Our candidates are 11 crystals that contain bismuth. The goal is a band gap of 1.65 eV, within 0.02 eV. Each calculation uses r2SCAN+rVV10 in VASP and covers one crystal. The crystal structures were relaxed beforehand with a different method, rev-vdW-DF2. The table below gives the known mean atomic mass of each candidate.

| candidate | mean atomic mass (u) |
|---|---|
| WBiI (P-6m2) | 173.24 |
| SnBiSbS4 (R3m) | 82.53 |
| SnBiSbTe4 (R3m) | 137.12 |
| SnBiSbSe4 (R3m) | 109.33 |
| Ga2BiBr (P-6m2) | 107.08 |
| GeSnBi2Te5 (R3m) | 138.59 |
| NaBiHN (R3m) | 61.75 |
| GaGe2BiTe5 (R3m) | 118.00 |
| GeBi2Sb2S7 (P-3m1) | 79.88 |
| AgBiHN (R3m) | 82.97 |
| Ge2Bi3SbTe8 (Cm) | 136.77 |

Earlier results for crystals that contain bismuth link the two properties the opposite way: a higher mean atomic mass mostly comes with a smaller band gap. This holds for crystals that contain bismuth, and we use it to guide the choice.

We start with GeSnBi2Te5. The result is 0.15 eV. We are below the target. So we look for a lower mean atomic mass. NaBiHN, at 61.75 u, gives 1.64 eV. The search is over after two runs: this crystal is the one we were looking for.